# Tuning the strain normal to the plane of SiGe5N8 (Pm) by biaxial strain in the (001) plane

The task is to locate the biaxial strain in the (001) plane at which SiGe5N8 (Pm) reaches a strain normal to the plane of 1.267 %, with a tolerance of 0.100 %. Calculations were done with PET-MAD-S 1.6+D3(BJ) in UPET 0.3.1. Only the following settings can be checked: -1.5, -0.75, +0.75 and +1.5 %.

The first run, at +1.5 %, gives -1.220 %.

Current result: too low. It is known that a crystal that is stretched in a plane usually gets thinner across it. That points to -0.75 %, which gives 0.619 %.

On a linear estimate the target lies at about -1.54 %. Running at the nearest available setting, -1.5 %, yields 1.244 %.

That is within tolerance of the target, so the search stops here.